Finding the share of P replaced by Sb that gives InP (zinc blende) the wanted density

Let's find, for InP (zinc blende), the share of P replaced by Sb at which the density is 5.57 g/cm³, allowing 0.05 g/cm³ either way. The calculations are done with PBEsol in GPAW 26.7.0. Our options for the calculation are 0, 25, 50, 75 and 100 %. Any answer has to be one of these.

The first run, at 100 %, gives 5.73 g/cm³. Look at where we started: an end of the range, and the value was already too high. Only one direction is left, so we go to 75 %, which gives 5.58 g/cm³. So we are within the tolerance of the target and can stop here.